We want the biaxial strain in the (001) plane at which AlIn3Sb3N (Pmm2) has a density of 5.446 g/cm³, to within 0.004 g/cm³. To find it we run PBE in Quantum ESPRESSO at several settings. Calculations can be done at -1, -0.5, 0, +0.5 and +1 %, and at no other setting.

A first calculation at +1 % yields 5.375 g/cm³. The value so far is too low. Since stretching a crystal usually lowers its density, the next setting to try is 0 %, which gives 5.416 g/cm³. Fitting a straight line to the last two runs gives an estimate of about −0.73 %. We take −0.5 %, as close as we can get, and obtain 5.436 g/cm³. Right direction, too small a step. So we continue to −1 % and get 5.457 g/cm³. Between the neighbouring settings −1 % and −0.5 % the result passes through 5.446 g/cm³, but neither run lands within the tolerance. The nearest is −0.5 % with 5.436 g/cm³. A straight line between the two results puts the crossing at about −0.74 %. No setting is found.